# Target lattice parameter a of Co3IrSi3Ge (R3): determination of the required pressure

For Co3IrSi3Ge (R3), the pressure giving a lattice parameter a of 6.463 Å within 0.004 Å is located with PW91 calculations in GPAW 26.7.0. Only 0, 2.5, 5 and 7.5 GPa are supported as settings for new runs.

At 2.5 GPa, a value of 6.434 Å is obtained. It is known that pressure usually shortens the lattice parameters. With the current value too low, 0 GPa was therefore chosen next, and 6.461 Å was obtained. This is within the tolerance, and the search ends.